**Which of the films that contain tellurium has the wanted ionisation energy**

The target is an ionisation energy of 5.86 eV, within 0.06 eV, among 11 films that contain tellurium. Each candidate's ionisation energy is calculated in turn with LDA in SIESTA 5.4.2.

Below is the mean nearest-neighbour distance of each candidate, taken from earlier calculations.

| candidate | crystal structure | film | mean nearest-neighbour distance (Å) |
|---|---|---|---|
| GeTe(11-20) | R3m | 8.4 Å | 2.787 |
| Pb2TeSe(010) | – | 8 Å, Se at the surface | 3.013 |
| Hg3TeS2(110) | – | 7 Å, S at the surface | 2.622 |
| Ge2PbTe3(11-20) | – | 13 Å, Pb at the surface | 2.892 |
| Ge2TeS(11-20) | R3m | 10.0 Å | 2.526 |
| PbTe(010) | – | 8 Å, Te at the surface | 3.077 |
| Zn2CdHg3Te6(010) | Cm | 13.4 Å | 2.670 |
| MgCdTeS(11-20) | R3m | 8.6 Å | 2.506 |
| Zn2TeSe(11-20) | R3m | 4.1 Å | 2.438 |
| CaPbTeSe(11-20) | – | 9 Å, Se at the surface | 2.924 |
| CaTe(110) | rock salt | 11.1 Å | 3.056 |

For films that contain tellurium, earlier results show a lower ionisation energy mostly in those with a larger mean nearest-neighbour distance. The search follows this.

First candidate: GeTe(11-20), giving 4.87 eV. The result is below the target, so I took Zn2TeSe(11-20), with a smaller mean nearest-neighbour distance of 2.438 Å. It gives 5.81 eV. So this crystal is the one that was wanted, and no further candidates need to be checked.